The goal here is to find the biaxial strain in the (110) plane at which NaTaSO2 (P4/mmm) has a density of 5.824 g/cm³, within 0.020 g/cm³. We answer this with MACE-MPA-0+D3(BJ), using MACE. You may choose only among -2, -1, 0, +1 and +2 %, since no other settings can be run.

At 0 %, the first run gives a value of 5.753 g/cm³.

We know that stretching a crystal usually lowers its density. With the current value too low, this points to -1 % as the next setting, which gives 5.831 g/cm³.

This is within the tolerance, so the search ends after two runs.

For exactly 5.824 g/cm³, interpolation between the runs gives a setting of about -0.91 %.